### Finding the strain along [1-100] under uniaxial stress that gives Tc (hcp) a chosen volume per atom

The aim is a volume per atom of 13.974 Å³ for Tc (hcp), within 0.010 Å³, and the setting to vary is the strain along [1-100] under uniaxial stress. Each run is a vdW-DF-cx calculation in Quantum ESPRESSO. Keep in mind that the only settings I am able to compute are -1.2, 0, +1.2 and +2.4 %.

At +2.4 % I obtain 14.175 Å³. The current result is too high. I use the fact that stretching a crystal usually gives it more volume, so 0 % is the natural next step. It gives 14.037 Å³.

From a straight line through the two latest points I estimate about −1.1 %. So I run at −1.2 %, the nearest setting available, and find 13.976 Å³. That is within the tolerance, so I stop here.